We now ask which of 10 crystals that contain phosphorus has a minimum direct gap of 2.30 eV, within 0.09 eV, calculating the minimum direct gap for one candidate at a time with G0W0@PBEsol in VASP. All crystal structures had first been relaxed with PBEsol, and the calculations were then carried out on those structures.

For each candidate the mean atomic mass is already known, as the following table shows.

| candidate | structure | mean atomic mass (u) |
|---|---|---|
| LiPN2 | I-42d | 16.5 |
| In3AsP2 | P3m1 | 80.2 |
| AlGa3P4 | P-4m2 | 45.0 |
| AlInP2 | P3m1 | 50.9 |
| AlGa3As2P2 | P-4m2 | 56.0 |
| Al3AsP2 | P3m1 | 36.3 |
| B3AsP2 | P3m1 | 28.2 |
| In2BAsP2 | Imm2 | 62.9 |
| Ga3AsP2 | P3m1 | 57.7 |
| Ca3PCl3 | Pm-3m | 36.8 |

For crystals that contain phosphorus, earlier results suggest that the mean atomic mass and the minimum direct gap tend to move in opposite directions: a higher mean atomic mass mostly comes with a smaller minimum direct gap. This helps us choose among the candidates.

Beginning with LiPN2, we find a minimum direct gap of 6.21 eV.

Since the result is too high, In2BAsP2 comes next. Its mean atomic mass of 62.9 u is higher. The calculation gives 1.17 eV.

By a linear estimate from the last two results, the target should lie at a mean atomic mass of about 52.5 u. The candidate left that comes nearest is AlInP2, with 50.9 u, and its result is 2.31 eV.

Since this is within the tolerance of the target, this crystal is the one we were looking for.